At which biaxial strain in the (001) plane does the band gap of LiBiI4 (Imma) reach 2.059 eV, within 0.005 eV? Calculations with r2SCAN in VASP answer this. Runs could be performed at -1, -0.5, 0, +0.5 and +1 % and at no other settings.

To begin with, a run at +1 % gives 1.978 eV. With the first run placed at the extreme end of the range and its result too low, the search could only move in one direction. +0.5 % was therefore tried next, giving 2.004 eV. By a linear estimate from the last two runs, the target lies at about -0.56 %. At -0.5 %, the nearest setting available, the value is 2.057 eV. That result is within the tolerance, and no further runs were needed.